Finding a crystal with a set density of states near the Fermi level among crystals of space group R3m that contain nitrogen

Which of 10 crystals of space group R3m that contain nitrogen reaches a density of states near the Fermi level of 0.199 states/eV per atom? A deviation of up to 0.009 states/eV per atom is accepted. The candidates are calculated one after the other, using PBE in GPAW.

The following table gives the volume per atom of the candidates. These values come from earlier calculations.

```
candidate,volume per atom (Å³)
TaNbCN,11.10
HfCrCN,10.67
InBSbN,17.64
NbCrCN,10.03
GaInSbN,22.43
HfWCN,11.23
HfMoCN,11.22
Al2AsN,16.36
ZrMoCN,11.31
B2SbN,12.17
```

Guide for the search: earlier results for crystals of space group R3m that contain nitrogen. In these, the density of states near the Fermi level is mostly lower where the volume per atom is larger. The first candidate is Al2AsN. Its density of states near the Fermi level comes out as 0.161 states/eV per atom. Too low. The next pick is B2SbN, whose volume per atom is smaller, at 12.17 Å³. It gives 0.193 states/eV per atom. Its value meets the target of 0.199 states/eV per atom within the tolerance. The search stops with this crystal.